The question is which of 10 crystals of space group P4/mmm has a volume per atom of 13.02 Å³, within 0.40 Å³. The volume per atom is calculated with PBEsol in VASP 6.6.1, one candidate at a time. For all candidates, the mean atomic mass is known beforehand, as shown below.

| candidate | mean atomic mass (u) |
|---|---|
| NbVMo2 | 83.94 |
| HfSn3O6 | 63.06 |
| Ga2CuPt | 99.52 |
| Al4CoIr | 59.85 |
| La8Te3SO8 | 82.71 |
| NiTc | 77.85 |
| NiPd | 82.56 |
| NbFeSn2O6 | 48.22 |
| Ti2NbMoN4 | 42.58 |
| CaTl2Sn | 141.89 |

In earlier results for crystals of space group P4/mmm, the mean atomic mass and the volume per atom mostly rise together, and this relation guided which candidate came next.

The initial candidate, NiTc, has a calculated volume per atom of 12.13 Å³. Since the value falls short of the target, the next candidate is La8Te3SO8, whose mean atomic mass is higher at 82.71 u. Its result is 20.97 Å³. The result lies above the target, and the search moves to a lower mean atomic mass. For NiPd (82.56 u) the calculation yields 12.60 Å³. The search ended without a match. Taken together, the results and the rule that guided the search place the sought crystal at a mean atomic mass between 82.56 u and 82.71 u, yet none of the remaining candidates falls within that interval. The closest value obtained was that of NiPd, at 12.60 Å³.